**Searching crystals of space group P4/mmm that contain fluorine for a target volume per atom**

Using VASP with SCAN, volume per atom is calculated candidate by candidate to find which of 9 crystals of space group P4/mmm that contain fluorine reaches 15.2 Å³ within 0.4 Å³. Below, the candidates are listed with their known mean atomic mass.

| candidate | mean atomic mass (u) |
|---|---|
| NbSeF2 | 52.47 |
| BaSrF4 | 50.16 |
| InH2F | 33.96 |
| ScH2F | 16.49 |
| NbSF2 | 40.74 |
| NbOF2 | 36.73 |
| AlH2F | 12.00 |
| GaH2F | 22.68 |
| NbTeF2 | 64.63 |

Earlier results for crystals of space group P4/mmm that contain fluorine indicate that those with a higher mean atomic mass mostly have a larger volume per atom, which is used to guide the search. Starting with NbSF2 yields 19.8 Å³. A lower mean atomic mass is needed, and ScH2F (16.49 u) is calculated next, returning 15.0 Å³. The result matches the target of 15.2 Å³, so this crystal is the one sought.